## Finding the pressure that gives InP (zinc blende) a chosen minimum direct gap

For InP (zinc blende), we look for the pressure at which the minimum direct gap comes to 0.735 eV, within 0.010 eV. Each run is a calculation with PBEsol in ABINIT 10.8.3. Calculations are available only at the following settings: 0, 1, 2 and 3 GPa.

At 0 GPa, the first calculation gives 0.547 eV. Since the first run already sat at one end of the range of settings and its value was too low, the remaining candidates all lie on one side of it. Of these, 1 GPa comes next, and it gives 0.625 eV. If we draw a straight line through the last two results, it meets the target near 2.4 GPa. We run at 2 GPa, the closest setting available, and obtain 0.697 eV. The last step went the right way but not far enough, so the next run is at 3 GPa, further on. It gives 0.765 eV. Since 2 GPa and 3 GPa are adjacent settings and their results bracket 0.735 eV without either being close enough, no setting satisfies the target. The best we can do is 3 GPa, which gives 0.765 eV. A straight line through the two results crosses the target near 2.6 GPa.